**Determination of the strain along [001] under uniaxial stress yielding a specified Fermi velocity for S (Pbam)**

The question is at which strain along [001] under uniaxial stress the Fermi velocity of S (Pbam) comes to 7.21 ×10⁵ m/s, within 0.02 ×10⁵ m/s. It was answered by calculations with PBE+D3(BJ) using GPAW 26.7.0. Only the values -1, 0, +1 and +2 % can be sampled in the calculations.

Initially, a value of 7.40 ×10⁵ m/s was obtained at 0 %.

As the value was too high and the direction of change was not yet known, a second run was made at -1 %. It gave 7.54 ×10⁵ m/s.

A linear estimate from the last two runs places the target near +1.4 %. The run was made at +1 %, the closest setting available, and gave 7.21 ×10⁵ m/s.

As this falls within the tolerance, no further settings were examined.